## Finding the share of N replaced by P that gives TiTaN2 (P4/mmm) a chosen lattice parameter a

Using LDA in VASP 6.6.1, we vary the share of N replaced by P for TiTaN2 (P4/mmm) until its lattice parameter a comes to 3.0407 Å, within 0.0200 Å. The set of possible settings is limited to 0, 25, 50, 75 and 100 %.

The search begins with a run at 75 %, which gives 3.3890 Å.

The value is above the target. Since one run gives no direction, we try 50 % next, which gives 3.3325 Å.

We are closer, but not there yet. Going further, to 25 %, gives 3.1433 Å.

A straight line through the last two runs reaches the target at about 11 %. The nearest available setting is 0 %, which gives 3.0290 Å.

That is within the tolerance, which ends the search after four runs.

The runs described above are listed here in the sequence in which they were done.

| share replaced (%) | a (Å) |
|---|---|
| 75 | 3.3890 |
| 50 | 3.3325 |
| 25 | 3.1433 |
| 0 | 3.0290 |